Out of 13 point defects in crystals that contain aluminium, which one has a substitution energy of 1.865 eV, to within 0.100 eV? I calculated the candidates one by one with r2SCAN in VASP 6.6.1. The table below lists the distance to the site's neighbours of each candidate, as known from earlier calculations.

| candidate | crystal structure | defect | mean distance to neighbours (Å) |
|---|---|---|---|
| ZrHfAl4C5 | R3m | P-doped, cell of 33 atoms | 2.2882 |
| Sr3AlO | Pm-3m | Cl-doped, cell of 40 atoms | 2.8466 |
| Al3Pt2 | P-3m1 | Ga-doped, cell of 30 atoms | 2.8114 |
| ZrAlNi | P-62m | Hf-doped, cell of 27 atoms | 2.8495 |
| Al2AsP | R3m | Ge-doped, cell of 28 atoms | 2.4935 |
| LuAl2 | cubic Laves | Sr-doped, cell of 24 atoms | 3.3155 |
| AlSb | Pa-3 | Hg-doped, cell of 32 atoms | 2.8325 |
| CaAl2 | cubic Laves | Sn-doped, cell of 24 atoms | 2.9312 |
| BaAlSi | P-6m2 | La-doped, cell of 24 atoms | 3.4828 |
| Li3AlGa2O6 | C2/m | Pb-doped, cell of 48 atoms | 2.4015 |
| GaAlAs2 | P3m1 | Zn-doped, cell of 36 atoms | 2.4483 |
| Al3Ga2In3N8 | P3m1 | Cd-doped, cell of 48 atoms | 2.2224 |
| ScAl2InN4 | I-4 | Sn-doped, cell of 32 atoms | 2.1786 |

For point defects in crystals that contain aluminium, earlier results show that those with a larger distance to the site's neighbours mostly have a lower substitution energy. That helps decide which candidate to try next. The first candidate, P-doped ZrHfAl4C5, gives 0.217 eV. The value is below the target. A crystal with a smaller distance to the site's neighbours is needed, so I took Sn-doped ScAl2InN4 (distance to the site's neighbours of 2.1786 Å), and it gives 1.863 eV. With this result the crystal counts as a match for 1.865 eV, and no further candidates need to be checked.